# Matching a required maximum atomic spin moment within a set of crystals of space group I4/mmm

The task was to find which of 13 crystals of space group I4/mmm has a maximum atomic spin moment of 1.4 μB, within 0.2 μB. The maximum atomic spin moment was calculated for one candidate at a time with PBE+U in VASP. Earlier calculations had given the following values of volume per atom for the candidates.

\begin{tabular}{lr}
\hline
candidate & volume per atom (Å³) \\
\hline
BaEu3I8 & 44.4 \\
EuCd8Ag4 & 22.2 \\
Gd2Ga10Ni & 18.9 \\
Ba2MnIn2O6 & 16.1 \\
BaEu2Rh4Ge16 & 20.8 \\
Ba2TaVO6 & 13.7 \\
CaV2Ag2O7 & 12.5 \\
Ca4VMn2O10 & 11.6 \\
K2La2Mn3O10 & 12.9 \\
Gd2Cu6P5 & 15.6 \\
Sr5Ni2BiO10 & 14.4 \\
Ba3V2O5F2 & 15.4 \\
BaY2Ni2O7 & 12.3 \\
\hline
\end{tabular}

Previous results for crystals of space group I4/mmm had shown that a larger volume per atom was mostly accompanied by a larger maximum atomic spin moment, and the next pick was based on this. The first candidate was Ba2TaVO6, with a maximum atomic spin moment of 1.8 μB. Too high. The next candidate, BaY2Ni2O7, had a smaller volume per atom (12.3 Å³) and gave 1.4 μB. This crystal matched the requirement, and the search ended after two runs.